Question: at which biaxial strain in the (0001) plane does the strain normal to the plane of ZrTa3Nb4N8 (P3m1) reach -0.466 %, within 0.050 %? Calculations with PBE in VASP 6.6.1 answer it. The accessible settings are limited to -1, -0.5, +0.5 and +1 %.

A first run at -0.5 % yields 0.260 %.

So far the value is too high, and a crystal that is stretched in a plane usually gets thinner across it. Hence the next run uses +1 %. Result: -0.500 %.

The target -0.466 % is met within the tolerance, and the search ends.

For exactly -0.466 %, interpolation between runs gives about +0.933 %.